## Search over biaxial strain in the (0001) plane for a wanted band gap of Al2O3 (R-3)

The question was at which biaxial strain in the (0001) plane the band gap of Al2O3 (R-3) reaches 8.13 eV, within 0.03 eV. It was answered by calculations with PBE0@PBE in GPAW. Structural relaxation had been carried out beforehand with PBEsol. The settings at which runs are possible are limited to -0.8, 0, +0.8 and +1.6 %.

The first run, at 0 %, gave 8.34 eV. Too high a value was obtained, and one run does not show which way to go. A second run at -0.8 % gave 8.52 eV. A straight line through the last two runs reaches the target at about +0.93 %. The nearest available setting, +0.8 %, was run next and gave 8.12 eV. This lies within the tolerance, and the search was stopped after three runs.